Among 14 crystals of the Cu3Au type, I look for a Debye temperature of 185.9 K within 20.0 K. Each candidate is calculated in turn with r2SCAN in GPAW. The volume per atom of each candidate is known from earlier calculations and is listed in the table below.

| candidate | volume per atom (Å³) |
|---|---|
| YGa3 | 19.061 |
| Mg3Sn | 22.069 |
| LuPd3 | 16.698 |
| YTl3 | 26.275 |
| YIn3 | 24.419 |
| YSn3 | 25.868 |
| FeNi3 | 10.901 |
| YAl3 | 19.115 |
| CaPb3 | 29.622 |
| TiZn3 | 14.636 |
| YPd3 | 17.223 |
| AgAu3 | 17.658 |
| GaRu3 | 13.773 |
| Ni3Ru | 11.300 |

In earlier results for crystals of the Cu3Au type, candidates with a larger volume per atom mostly showed a lower Debye temperature. I choose the next candidate accordingly.

For the first candidate, TiZn3, the calculation gives 357.5 K.

Too high. A crystal with a larger volume per atom comes next, namely Mg3Sn at 22.069 Å³, which gives 335.4 K.

Since the value is too high, the next candidate should have a larger volume per atom. I take CaPb3 (29.622 Å³), which yields 146.0 K.

Following a straight line through the last two results, the target should lie near a volume per atom of 28.031 Å³. The closest remaining candidate, YTl3 at 26.275 Å³, gives 144.7 K.

The value for YTl3 runs against the expected trend, so I cannot rely on the volume per atom alone. With the result below the target, I move to YIn3, whose volume per atom of 24.419 Å³ is smaller. The calculation gives 227.4 K.

The last two results, joined by a straight line, place the target at a volume per atom of roughly 25.350 Å³. I take YSn3, whose volume per atom of 25.868 Å³ is closest, and obtain 187.4 K.

This crystal is the one sought, as its value is close enough to 185.9 K to meet the tolerance.